Locating a crystal with a given maximum zone-centre phonon frequency without LO shift among crystals of space group P-3m1 that contain tin

Among 12 crystals of space group P-3m1 that contain tin, we look for one with a maximum zone-centre phonon frequency without LO shift of 243.8 cm⁻¹, within 3.0 cm⁻¹. Each candidate is calculated in turn, using PBEsol in SIESTA. The mean nearest-neighbour distance of each candidate is known from earlier calculations and is listed below.

```
candidate	mean nearest-neighbour distance (Å)
CdAuSn2	2.8203
Hg2SnS3	2.7608
CuAu3Sn4	2.7226
CoCu5Sn6	2.5686
NiPdSn2	2.6178
Cd2SnS3	2.7439
Au3Sn2Sb4	2.9255
CuAg3Sn4	2.7181
Au3Pd4Sn2	2.6688
Cu5AuSn6	2.6070
NiAgSn2	2.6298
Cd2SnSe3	2.8659
```

The choice is guided by what earlier results show for crystals of space group P-3m1 that contain tin, namely that a larger mean nearest-neighbour distance mostly comes with a lower maximum zone-centre phonon frequency without LO shift. We calculate CuAg3Sn4 first and obtain 227.4 cm⁻¹. To bring the value up, we pick Au3Pd4Sn2, whose mean nearest-neighbour distance of 2.6688 Å is smaller. This yields 189.6 cm⁻¹. The result for Au3Pd4Sn2 runs against the guide and away from the target, which shows that the mean nearest-neighbour distance alone does not settle the matter. The search continues. To bring the value up, we pick CoCu5Sn6, whose mean nearest-neighbour distance of 2.5686 Å is smaller. This yields 263.4 cm⁻¹. A linear estimate based on the last two results suggests a mean nearest-neighbour distance of about 2.5952 Å. We therefore calculate Cu5AuSn6, whose mean nearest-neighbour distance of 2.6070 Å is the nearest remaining, and find 245.9 cm⁻¹. With 245.9 cm⁻¹, Cu5AuSn6 meets the target of 243.8 cm⁻¹, after four runs.